**Finding a given ionisation energy among films with (001) faces**

The question is which of 11 films with (001) faces has an ionisation energy of 4.87 eV, within 0.10 eV. The ionisation energy is calculated with HSE06@PBE in GPAW, one candidate at a time. Structure relaxation was done earlier, with PBE. Below is the band gap of each candidate, taken from earlier calculations.

\begin{tabular}{lrrr}
\hline
candidate & crystal structure & film & band gap (eV) \\
\hline
KSbSe2(001) & P2/c & 18.8 Å & 1.7 \\
WPbO4(001) & I4\_1/a & 12.2 Å & 4.6 \\
ZnSnO3(001) & C2/m & 6.0 Å & 3.3 \\
BaI2(001) & Pnma & 10.8 Å & 5.0 \\
SnO2(001) & rutile & 8.1 Å & 1.9 \\
NbInO4(001) & P2/c & 5.2 Å & 4.4 \\
BaS(001) & rock salt & 16.1 Å & 3.0 \\
YNbO4(001) & P2/c & 5.3 Å & 6.0 \\
Rb2KI3(001) & – & 11 Å, Rb at the surface & 4.8 \\
Si2Ge(001) & C2/m & 11.5 Å, H-capped & 1.6 \\
CaO(001) & rock salt & 19.4 Å & 4.3 \\
\hline
\end{tabular}

Among films with (001) faces, a larger band gap has mostly gone with a higher ionisation energy in earlier results. That guided the choice here.

BaI2(001) comes first. The calculation gives 7.28 eV. Since the value is too high, the next choice is ZnSnO3(001), whose band gap is smaller at 3.3 eV. The result is 8.91 eV. Contrary to expectation from band gap, the result for ZnSnO3(001) lies further from the target. The search continues with another candidate. Since the value is too high, the next choice is Si2Ge(001), whose band gap is smaller at 1.6 eV. The result is 4.91 eV. So this crystal is the one that was wanted, and no further candidates need to be checked.